The aim is to find which of 10 crystals that contain nickel has a maximum zone-centre phonon frequency without LO shift of 363 cm⁻¹, within 6 cm⁻¹. The maximum zone-centre phonon frequency without LO shift is calculated with MACE-MPA-0 in MACE, one candidate at a time. The mean atomic mass of each candidate is known beforehand and appears in the table below.

<table>
<tr><th>candidate</th><th>structure</th><th>mean atomic mass (u)</th></tr>
<tr><td>Ni4SiGe3</td><td>R3</td><td>60.09</td></tr>
<tr><td>Ni6Ag2BiSb</td><td>Pmm2</td><td>89.86</td></tr>
<tr><td>MnNi</td><td>CsCl type</td><td>56.82</td></tr>
<tr><td>NiCu4PdSn2</td><td>Pmm2</td><td>82.09</td></tr>
<tr><td>Al3Co3Ni2</td><td>P4mm</td><td>46.89</td></tr>
<tr><td>AlNiCuRu</td><td>P4mm</td><td>62.57</td></tr>
<tr><td>MnNiPtGe</td><td>F-43m</td><td>95.34</td></tr>
<tr><td>Fe2NiPt</td><td>P2/m</td><td>91.37</td></tr>
<tr><td>Co3NiPtRu5</td><td>P4mm</td><td>93.59</td></tr>
<tr><td>Sr3Ni2O5</td><td>Immm</td><td>46.02</td></tr>
</table>

The search is guided by a trend seen in earlier results for crystals that contain nickel, where a higher mean atomic mass mostly comes with a lower maximum zone-centre phonon frequency without LO shift. Starting with AlNiCuRu, we obtain 270 cm⁻¹. As the result falls short of the target, we turn to a crystal with a lower mean atomic mass, namely Sr3Ni2O5 (46.02 u), which yields 394 cm⁻¹. Joining the last two results with a straight line points to a mean atomic mass of about 50.16 u. Among those still untried, Al3Co3Ni2 (46.89 u) is nearest, and its result is 360 cm⁻¹. This is the crystal the search was looking for, so no further candidates need to be checked.